Control of mean nearest-neighbour distance in TaNbP2 (Imm2) by biaxial strain in the (001) plane

Using rev-vdW-DF2 in CP2K, runs at several settings of the biaxial strain in the (001) plane are made until the mean nearest-neighbour distance of TaNbP2 (Imm2) lies within 0.001 Å of 2.543 Å. The available settings are limited to 0, +1, +2 and +3 %.

The search begins at +2 %, with a result of 2.549 Å. Given that stretching a crystal usually moves its atoms apart and that the present value is too high, the next run uses 0 %. Its result is 2.537 Å. A linear estimate from the last two runs places the target near +1.0 %. The closest setting that can be run is +1 %, and it gives 2.543 Å. The result lies within the tolerance, so the search stops here.